Crystals of space group P4/mmm: screening for a target mean nearest-neighbour distance

We search 10 crystals of space group P4/mmm for one with a mean nearest-neighbour distance of 2.772 Å, within 0.030 Å, and calculate the mean nearest-neighbour distance with LDA in VASP 6.6.1 for one candidate at a time. The following table gives the known mean atomic mass for each candidate.

```
candidate	mean atomic mass (u)
InCuTe2	108
AgRu	104
La2TiRuO6	52
TiTaCo6	73
ZrHf2Ge3O9	54
MnZn2Ni	61
ZnCd2Pt	121
CsLiPb2Cl6	77
Co2AgW	102
CoRuSi4	45
```

The choice follows a trend from earlier results for crystals of space group P4/mmm: where the mean atomic mass is higher, the mean nearest-neighbour distance is mostly larger. The search begins with La2TiRuO6. Its mean nearest-neighbour distance is 2.076 Å. The result is too low, so we move to a crystal with a higher mean atomic mass: ZnCd2Pt, with 121 u. It gives 2.767 Å. This crystal meets the criterion, and the search closes.